The search covered 13 crystals of space group P3m1 that contain sulfur, and the aim was a density of 6.335 g/cm³, within 0.100 g/cm³. The density was obtained for each candidate in turn with PET-OMat-S+D3(BJ) in UPET.

The table below lists the mean atomic mass of the candidates, which was known before the search began.

```
candidate       mean atomic mass (u)
WMo2Te2Se2S2                    94.8
TiSn2Se3S3                      68.7
Ge3SeS5                         50.8
K2NaNb3S9                       44.6
ZrHfSn3Se5S5                    78.7
Cd4SeS3                         78.1
ZrSn2Se2S4                      68.3
Ga4In4Se5S3                     76.8
Mo2SeS3                         61.2
Mo2TeSeS2                       77.1
MgZn2CdSe2S2                    61.2
HfTiS4                          59.1
Al6Ga2Te2Se3S3                  55.6
```

Among crystals of space group P3m1 that contain sulfur, a higher mean atomic mass had mostly gone with a higher density in earlier results. The choice of candidates followed this trend.

1. For Al6Ga2Te2Se3S3, the first candidate, the density was 3.752 g/cm³.
2. As the value was below the target, ZrHfSn3Se5S5 was calculated next, having a higher mean atomic mass, 78.7 u. It gave 5.490 g/cm³.
3. A straight line through the last two results put the target at a mean atomic mass of about 89.9 u. Of the candidates left, WMo2Te2Se2S2 came nearest, at 94.8 u, and it gave 7.539 g/cm³.

After three runs, the search was brought to a close with no crystal found. The results gathered up to that point, read according to the guiding rule, placed the mean atomic mass of the sought crystal between 78.7 u and 94.8 u. No remaining candidate had a value in that interval, and the closest result had been 5.490 g/cm³ for ZrHfSn3Se5S5.